Calculations with r2SCAN+rVV10 in the unnamed code determine the strain along [010] under uniaxial stress at which the band gap of Cs2CdPbBr6 (Pmm2) comes to 0.923 eV, within 0.002 eV. The crystal structures were relaxed beforehand with LDA. Runs are available only at -1.2, 0, +1.2 and +2.4 %.

The search starts at 0 %, which gives 0.986 eV.

The value is above the target. To find the direction, a second run is made at +2.4 %, giving 0.916 eV.

A setting between 0 % and +2.4 %, +1.2 %, is tried next because the target lies there. It gives 0.922 eV.

This meets the target of 0.923 eV within the tolerance, and the search stops after three runs.